### Selecting from crystals of three elements by electronic permittivity

The task is to find, among 9 crystals of three elements, one whose electronic permittivity is 6.018 to within 0.200. Each candidate is calculated in turn with PBEsol in the unnamed code. From earlier calculations we already know the minimum direct gap of every candidate. These values are collected in the following table.

| candidate | structure | minimum direct gap (eV) |
|---|---|---|
| Si3Ge3N8 | R-3m | 1.6 |
| Ga2SiS | I-42d | 1.4 |
| PbSb2O6 | P-31m | 2.4 |
| SrHfO3 | R-3c | 4.1 |
| CaAg2O2 | I4_1/amd | 1.4 |
| AuBS2 | I-42d | 1.6 |
| AlAgO2 | R-3m | 2.8 |
| ScInN2 | Pmmn | 1.9 |
| AlGaS3 | R-3 | 1.8 |

For crystals of three elements, earlier results give a useful rule: the minimum direct gap and the electronic permittivity mostly move in opposite directions, so a larger minimum direct gap points to a lower electronic permittivity. We let this guide the search. The search starts at Ga2SiS, and the electronic permittivity we obtain is 12.070. Too high. We therefore choose AlAgO2, with a larger minimum direct gap of 2.8 eV, and obtain 6.020. AlAgO2 meets the target with 6.020, after two runs.